### Screening crystals that contain oxygen by Debye temperature

To identify which of 16 crystals that contain oxygen has a Debye temperature of 271.42 K within 20.00 K, we calculate the candidates one at a time with PBEsol in CP2K.

For every candidate, the mean atomic mass is already known and appears in the following table.

| candidate | structure | mean atomic mass (u) |
|---|---|---|
| WSnO5 | Cc | 54.6 |
| RbIO3 | R3m | 52.1 |
| Ba2ZrNbO6 | Fm-3m | 55.5 |
| LaClO | P4/nmm | 63.5 |
| CaCdSn2O6 | R3 | 48.6 |
| CaTaNO2 | P4/mmm | 53.4 |
| LaLuO3 | P3m1 | 72.4 |
| Ca4SO3 | Pm-3m | 30.0 |
| RuO2 | Pa-3 | 44.4 |
| PbTiO3 | cubic perovskite | 60.6 |
| TiSiO4 | F222 | 23.3 |
| Na2TaNbO6 | Fm-3m | 41.6 |
| CaGeO3 | cubic perovskite | 32.1 |
| La2O3 | P-3m1 | 65.2 |
| CaSiO3 | cubic perovskite | 23.2 |
| MgZnO2 | P4/mmm | 30.4 |

In earlier results for crystals that contain oxygen, the Debye temperature is mostly lower where the mean atomic mass is higher. This guides which candidate we examine next.

1. A first calculation for TiSiO4 gives 415.68 K.
2. This is too high, so we turn to a crystal with a higher mean atomic mass: CaGeO3, with 32.1 u, gives 734.53 K.
3. With CaGeO3, the result moves the wrong way, against the rule of thumb. This means mean atomic mass does not account for everything, and we go on with the search. Since the result is too high, the next candidate has a higher mean atomic mass. For La2O3 (65.2 u), we obtain 338.07 K.
4. The last two results place the target at a mean atomic mass of about 70.8 u on a straight line. Nearest among the remaining crystals is LaLuO3 (72.4 u), which gave 262.17 K.

This crystal is the one sought, and the search ends.